# Strain along [0001] under uniaxial stress and the band gap of IrTe6Br3 (R-3c)

This section asks one question. What strain along [0001] under uniaxial stress gives IrTe6Br3 (R-3c) a band gap of 1.47 eV, within 0.01 eV? Runs with HSE06@PBE in GPAW settle it. All structures were first relaxed with r2SCAN+rVV10. The calculations here used those structures. The calculations can be done at -0.75, 0, +0.75 and +1.5 % only.

The search begins at +0.75 %, with a result of 1.52 eV.

This is too high. One run does not show which way to go. So a second run is made at -0.75 %. It gives 1.61 eV.

A straight line through the last two runs reaches the target at about +1.58 %. The nearest available setting is +1.5 %. It gives 1.47 eV.

The value falls within the tolerance. The search took three runs in all.

All runs described above are listed here in order.

```
strain (%)  band gap (eV)
0.75                 1.52
-0.75                1.61
1.5                  1.47
```